This example searches among 12 crystals of space group Pmm2. The goal is a formation energy of -0.42 eV/atom, within 0.09 eV/atom. Each run calculates one candidate with r2SCAN in VASP.

The table lists the mean nearest-neighbour distance for each candidate. These values come from earlier calculations.

| candidate | mean nearest-neighbour distance (Å) |
|---|---|
| TaNb3As2N2 | 2.40 |
| MgHgTeSe | 2.67 |
| Cu12Sn3Sb | 2.61 |
| Au12Sn3Sb | 2.86 |
| CoNiAsP | 2.32 |
| TiNbV2Si4 | 2.55 |
| Hf2TiVO8 | 1.96 |
| MgHf2Nb | 3.01 |
| TiSi2Ge4SnO16 | 1.84 |
| Ag12Sn3Sb | 2.95 |
| TiRuMo2CN | 2.06 |
| TaZn2SbAs4 | 2.49 |

What do earlier results tell us? For crystals of space group Pmm2, the formation energy is mostly higher when the mean nearest-neighbour distance is larger. We pick candidates with this in mind. We start with MgHf2Nb. The result is 0.18 eV/atom. This is too high. So we pick a crystal with a smaller mean nearest-neighbour distance: Au12Sn3Sb, with 2.86 Å. It gives 0.01 eV/atom. A linear estimate from the last two results gives a mean nearest-neighbour distance of about 2.48 Å. Among the crystals left, TaZn2SbAs4 is nearest, at 2.49 Å. There we get -0.05 eV/atom. The value exceeds the target. Next is CoNiAsP, with a smaller mean nearest-neighbour distance, namely 2.32 Å. The calculation gives -0.32 eV/atom. The value is above the target. The next candidate should have a smaller mean nearest-neighbour distance. We take Hf2TiVO8, whose mean nearest-neighbour distance is 1.96 Å. The result is -3.41 eV/atom. The value falls short of the target. Next is TiRuMo2CN, with a larger mean nearest-neighbour distance, namely 2.06 Å. The calculation gives -0.39 eV/atom. This crystal is the one we were looking for.